## Formation energy across crystals that contain indium: progress toward a match

We have been working through 8 crystals that contain indium to find one with a formation energy of -0.55 eV/atom, within 0.04 eV/atom, by calculating the formation energy of each candidate in turn with PBE in ABINIT 10.8.3. The following table lists the candidates together with their mean atomic mass, known in advance.

```
candidate      structure  mean atomic mass (u)
InCoCu2           P4/mmm                  75.2
AlInHg      half-Heusler                 114.1
Sc2AlInO6             R3                  32.8
ScAl2InN4           P3m1                  33.7
In6SbAs2P3          P3m1                  87.8
GaIn3P4              R3m                  67.3
InP          zinc blende                  72.9
AlGaInAs3             Cm                  72.7
```

Earlier results for crystals that contain indium show that those with a higher mean atomic mass mostly also have a higher formation energy, and this was used to guide the choice of candidates.

We began with InCoCu2 and obtained a formation energy of 0.12 eV/atom. Since the value lay above the target, the next candidate was GaIn3P4, which has a lower mean atomic mass of 67.3 u, and its calculation returned -0.26 eV/atom. With the value above the target, we moved to ScAl2InN4, whose mean atomic mass of 33.7 u is lower, and found -0.98 eV/atom. After three runs, the search closes without finding the crystal it was looking for. The rule behind the search, applied to the results so far, calls for a mean atomic mass between 33.7 u and 67.3 u, but no candidate that remains untried lies within those bounds. Of the crystals computed, GaIn3P4 came closest, with -0.26 eV/atom.